Exercise: matching a Young's modulus within a set of crystals of space group P3m1 that contain rhodium

We are given 12 crystals of space group P3m1 that contain rhodium and need one with a Young's modulus of 198.43 GPa, to within 10.00 GPa. Candidates are calculated one by one using MACE-MPA-0 in MACE.

Before starting, we collect the formation energy of each candidate from earlier calculations in a table.

| candidate | formation energy (eV/atom) |
|---|---|
| FeNi2Rh | 0.0630 |
| Al2CuRh2 | -0.5204 |
| NiRhRu2 | 0.0641 |
| Cu2PtRh | 0.0065 |
| CoRhRu | 0.1286 |
| CoRh7Ru6 | 0.0367 |
| Al3CoRh | -0.6475 |
| TiAlRh | -0.4903 |
| AlCuRh | -0.2917 |
| AlRhIr | -0.4710 |
| Co8RhRu | 0.0718 |
| AlNiRh | -0.3734 |

Among crystals of space group P3m1 that contain rhodium, earlier results show that the Young's modulus is mostly higher where the formation energy is higher. This rule guides the search.

Starting with NiRhRu2, the calculation gives a Young's modulus of 350.33 GPa.

Too high, then. Next is AlNiRh, whose formation energy of -0.3734 eV/atom is lower, and it yields 185.11 GPa.

By a straight line through the two latest results, the target lies near a formation energy of -0.3381 eV/atom. Trying AlCuRh (-0.2917 eV/atom) gives 145.66 GPa.

The value for AlCuRh went the wrong way, which shows that formation energy alone does not decide the outcome. We go on. As the value falls short of the target, the next candidate should have a higher formation energy. This is Cu2PtRh, at 0.0065 eV/atom, which gives 173.02 GPa.

To bring the value up, the next candidate has a higher formation energy: FeNi2Rh (0.0630 eV/atom). It returns 196.67 GPa.

That result matches the target of 198.43 GPa, and the search stops after five runs.